The question considered here is at which biaxial strain in its plane the maximum zone-centre phonon frequency without LO shift of GaTlS2 (single layer) reaches 302 cm⁻¹, to within 1 cm⁻¹. It is answered by calculations with PBEsol in Quantum ESPRESSO. Calculations can be performed only at the following settings: -1, 0, +1 and +2 %.

The first run, at 0 %, gives 310 cm⁻¹.

This is too high. Since a single run does not show in which direction to proceed, a second run is made at +1 %. It gives 303 cm⁻¹. This value lies within the tolerance, so no further runs are needed.